At which share of Al replaced by B does AlAs (zinc blende) attain a Debye temperature of 371 K, within a tolerance of 10 K? Calculations with PET-OMAD-S in UPET are used to answer this. The set of admissible settings is restricted to 0, 25, 50, 75 and 100 %.

The search begins at 75 %, where the result is 510 K. This is too high. Since a single run does not show in which direction to move, a second run is made at 25 %, giving 396 K. Moving in the same direction as before, the next run is made at 0 %. It gives 367 K. The deviation from 371 K is within the tolerance. The search is therefore complete after three runs. By interpolation between the runs, exactly 371 K corresponds to a setting of approximately 3.4 %.